## Pressure as a means of fixing the mean nearest-neighbour distance of PtRuS4 (Cmmm)

For PtRuS4 (Cmmm), the pressure is sought that gives a mean nearest-neighbour distance of 2.275 Å, with a tolerance of 0.003 Å. All runs use PBEsol in VASP 6.6.1. The protocol allows calculations at 0, 3, 6 and 9 GPa and at no intermediate or further settings.

Run 1, at 3 GPa, gives 2.300 Å.

At this stage the result is too high, and pressure usually brings the atoms closer together. Setting 9 GPa is therefore run next. It gives 2.269 Å.

Between 3 GPa and 9 GPa the result passes the target. The intermediate setting 6 GPa gives 2.284 Å.

At this point the search stops without success. The results for the adjacent settings 6 GPa and 9 GPa lie on either side of the target of 2.275 Å, but neither is within the tolerance. Setting 9 GPa is the closer, with 2.269 Å. Drawing a straight line between the two results gives about 7.8 GPa for the target.